Calculations with LDA in SIESTA 5.4.2 are made one candidate at a time, to find which of 10 crystals that contain oxygen has a minimum direct gap of 3.640 eV, within 0.100 eV. For every candidate, the formation energy is known from previous calculations:

| candidate | formation energy (eV/atom) |
|---|---|
| YTaO4 (C2/c) | −3.8455 |
| Zr3HfO8 (Amm2) | −4.0398 |
| GaAu2BiO4 (P-3m1) | −1.0301 |
| MgZn3O4 (Amm2) | −2.0361 |
| Ba3Ta2PbO9 (P-3m1) | −3.1951 |
| BaHf2PbO6 (P4/mmm) | −3.4026 |
| Ba3CaTa2O9 (P-3m1) | −3.5949 |
| ScAgO2 (R-3m) | −2.6372 |
| AlIn3O6 (R3) | −2.2717 |
| MgZrO3 (I4/mcm) | −3.2838 |

Guided by earlier results for crystals that contain oxygen, the search relies on the finding that those with a higher formation energy mostly show a smaller minimum direct gap.

The search starts with YTaO4, which gives 4.039 eV.

Too high, then. Next is BaHf2PbO6, whose formation energy of −3.4026 eV/atom is higher, and it yields 3.600 eV.

That meets the target: BaHf2PbO6 gives 3.600 eV, after two runs in all.